For ScAl2InN4 (I-4), we look for the biaxial strain in the (001) plane at which the mean nearest-neighbour distance comes to 1.9536 Å, allowing 0.0007 Å either way. We use PBEsol in VASP 6.6.1 for each calculation. For this question, the runs are limited to -3, -2, -1 and 0 %. Other settings cannot be computed here.

The first run, at 0 %, gives 1.9580 Å.

The value so far is too high. Since stretching a crystal usually moves its atoms apart, the next run uses -2 %, and it gives 1.9493 Å.

If we draw a straight line through the last two results, it hits the target at about -1.0 %. We run the nearest available setting, -1 %, and get 1.9537 Å.

Good, that lies within the tolerance of the target value. The search ends here.